### Matching a given density among crystals that contain tellurium

This section searches 12 crystals that contain tellurium for one whose density is 4.82 g/cm³, within 0.09 g/cm³. Each candidate is calculated separately with PET-MAD-S 1.6 in UPET. The mean atomic mass of each candidate is already known and is listed below.

| candidate | mean atomic mass (u) |
|---|---|
| Ga3AgAs2Te2 (P-4m2) | 90 |
| Cd2HgTe2S (P3m1) | 119 |
| Cd6TeSe2S3 (P3m1) | 88 |
| GeBi2Te4 (R-3m) | 143 |
| Ge4TeS3 (Pm-3m) | 64 |
| CsInTeSe (Pmm2) | 114 |
| Ge5Te4S (I4/mmm) | 91 |
| Zn3CdTeSe2S (Pmm2) | 78 |
| BaCd2TeC (P3m1) | 100 |
| Li6TeO6 (R-3) | 20 |
| TaNbCu6Te8 (P-42m) | 105 |
| Ga4Au4TeSe6S (Amm2) | 106 |

The choice was guided by a trend found in earlier results for crystals that contain tellurium: where the mean atomic mass is higher, the density is mostly higher as well.

The search begins with Li6TeO6, which gives 3.45 g/cm³.

The value falls short of the target. The next candidate therefore has a higher mean atomic mass: Ge4TeS3, at 64 u, which gives 4.88 g/cm³.

Its value lies within the tolerance, and it is thus the crystal sought.